# Finding a crystal with a set density among crystals that contain nitrogen

Goal: find among 12 crystals that contain nitrogen a crystal whose density is 15.57 g/cm³, within 0.40 g/cm³. Each candidate was calculated separately with r2SCAN in VASP. We used the known mean atomic mass of the candidates, listed here.

| candidate | mean atomic mass (u) |
|---|---|
| SiN (wurtzite) | 21.0 |
| ZnSnN2 (P-4m2) | 53.0 |
| Al2InN3 (P1) | 35.1 |
| Ta2N (CdI2 type) | 125.3 |
| Ga2PN (R3m) | 46.1 |
| GaN (rock salt) | 41.9 |
| Y3AlN4 (P3m1) | 43.7 |
| W3N4 (Pm-3m) | 86.8 |
| AlGa2N3 (I4/mmm) | 34.7 |
| Ga4P3N (P-43m) | 48.2 |
| GaAl3N4 (Pm) | 25.8 |
| BN (R-3m) | 12.4 |

Among crystals that contain nitrogen, a higher mean atomic mass had mostly gone with a higher density in earlier results, and we chose candidates accordingly.

1. For W3N4, the first candidate, the result was 13.57 g/cm³.
2. The result fell short of the target, so we went to Ta2N, whose mean atomic mass of 125.3 u is higher. It gave 15.54 g/cm³.

This was the crystal we were looking for, so the search ended after two runs.